**AlBN2 (Pmma): pressure required for a given maximum zone-centre phonon frequency without LO shift**

The pressure is sought at which AlBN2 (Pmma) has a maximum zone-centre phonon frequency without LO shift of 1274 cm⁻¹ (tolerance 1 cm⁻¹). Runs are done with rev-vdW-DF2 in VASP 6.6.1. The available settings are limited to 0, 1.5, 3 and 4.5 GPa, and no runs are possible in between.

At 0 GPa, the first calculation yields 1257 cm⁻¹. With 1.5 GPa, the next run gives 1263 cm⁻¹. This follows from the first run, which used the outermost setting and returned a value that was too low, so only one side of the range was left to search. A straight line through the two latest points meets the target near 4.2 GPa, so 4.5 GPa is chosen. Result: 1274 cm⁻¹. The search ends here, since the result is close enough to the target. Total: three runs.